Which of 9 crystals that contain sodium had an effective hole mass of 1.23 mₑ, within 0.04 mₑ? We calculated one candidate after another with r2SCAN in VASP.

Each candidate's band gap, taken from earlier calculations, is given in the table.

| candidate | structure | band gap (eV) |
|---|---|---|
| Na6ZnS4 | P6_3mc | 2.8 |
| Na2WSnO6 | R-3 | 3.4 |
| Na2SrSnS4 | I-42m | 3.0 |
| K3NaAg8S6 | Cm | 0.3 |
| NaAuTe4 | P2/c | 0.6 |
| NaAgGeS3 | P2_1 | 1.9 |
| NaBr | rock salt | 5.0 |
| Na3AgO | Pm-3m | 0.6 |
| Na2Zn2O3 | P4_32_12 | 1.8 |

Earlier results for crystals that contain sodium showed that those with a larger band gap mostly had a larger effective hole mass, and this guided the choice.

For the first candidate, Na3AgO, the effective hole mass came out as 0.33 mₑ. This was too low, so the next candidate had a larger band gap: Na2Zn2O3, at 1.8 eV. It gave 1.01 mₑ. Following a straight line through the last two points to a band gap of about 2.2 eV, we chose NaAgGeS3 (1.9 eV). The result was 1.26 mₑ. With this result the crystal was identified, and the search was complete.